**Which of the films with (010) faces has the wanted electron affinity**

Among 10 films with (010) faces, the aim is one with an electron affinity of 4.7 eV, within 0.1 eV. Candidates are calculated one after another with PBEsol in VASP. The band gap for each candidate, from earlier calculations:

| candidate | crystal structure | film | band gap (eV) |
|---|---|---|---|
| SnPb4Se5(010) | R-3m | 4.3 Å | 1.321 |
| NaLiAl2O4(010) | C2/m | 5.7 Å | 3.590 |
| Ga4InSb4P(010) | Cm | 4.3 Å | 1.071 |
| LaCN2Cl(010) | P2_1/m | 4.0 Å | 3.677 |
| Mg3ZnO4(010) | C2/m | 6.0 Å | 1.512 |
| Pb2TeS(010) | C2/m | 17.6 Å | 0.755 |
| GeSe2(010) | Fdd2 | 21.6 Å | 1.379 |
| CsCNO(010) | Pnma | 9.6 Å | 4.397 |
| AlIn2P3(010) | Imm2 | 6.1 Å | 0.574 |
| BaH2(010) | Pnma | 6.2 Å | 2.611 |

Earlier results for films with (010) faces point to a rule that holds for most of them: a larger band gap goes with a smaller electron affinity. The candidates were picked on that basis. For SnPb4Se5(010), the first candidate, the result is 3.3 eV. Since the value is too low, the next choice is AlIn2P3(010), whose band gap is smaller at 0.574 eV. The result is 4.7 eV. This is the crystal I was looking for, so the search ends here.